We search 11 crystals that contain lithium for a density of 4.2 g/cm³, allowing a deviation of 0.2 g/cm³. The calculations, one candidate at a time, use MACE-MPA-0+D3(BJ) in MACE 0.3.16.

We can use the mean atomic mass, which is already known for all candidates, and which the table below lists.

```
candidate,structure,mean atomic mass (u)
LiGaO2,Pna2_1,27.17
Li2HfO3,C2/c,40.06
NaLiS2,P-3m1,23.51
Li2TaAsO6,R3,36.57
LiHO,R3m,7.98
SrLi2TaNbO7,P4/mmm,40.61
LiGaO2,R-3m,27.17
Li8SiO6,P6_3cm,11.97
Li4GaIn3Se8,R3m,67.11
Li9P2N,R-3m,11.53
LiH3CS3,Pna2_1,14.77
```

Earlier results for crystals that contain lithium show that those with a higher mean atomic mass mostly have a higher density, and we use this to guide the choice of candidates.

The calculation for Li2HfO3, our first candidate, yields 6.8 g/cm³. The result lies above the target. Following the rule of thumb, we pick a crystal whose mean atomic mass is lower, namely LiH3CS3 (14.77 u), and obtain 1.4 g/cm³. Too low. A crystal with a higher mean atomic mass should bring us closer, so we try Li2TaAsO6 with 36.57 u, which gives 5.9 g/cm³. Because the value is above the target, we look for a lower mean atomic mass and take NaLiS2 (23.51 u). Its result is 2.1 g/cm³. That falls short of the target, so we move to LiGaO2 (Pna2_1), which has a higher mean atomic mass of 27.17 u. The calculation gives 4.1 g/cm³. That makes this crystal the one sought, and no further candidates need to be checked.